Tuning the band gap of ZnSO4 (F-43m) by pressure

The aim here is to find the pressure at which the band gap of ZnSO4 (F-43m) reaches 4.75 eV, within 0.03 eV. The calculations use PBE in VASP 6.6.1. Only the settings 0, 1.5, 3, 4.5 and 6 GPa were available for the calculations.

Starting with 0 GPa, we get 4.24 eV.

Our first run used the outermost setting there is, and the value it gave is too low. That leaves just one side to explore, so we move on to 3 GPa, which yields 4.60 eV.

Going by a straight line through the last two runs, the target lies at about 4.3 GPa. So the next run is at 4.5 GPa, the nearest possible setting, which gives 4.76 eV.

That is close enough to the target of 4.75 eV, and the search stops after three runs.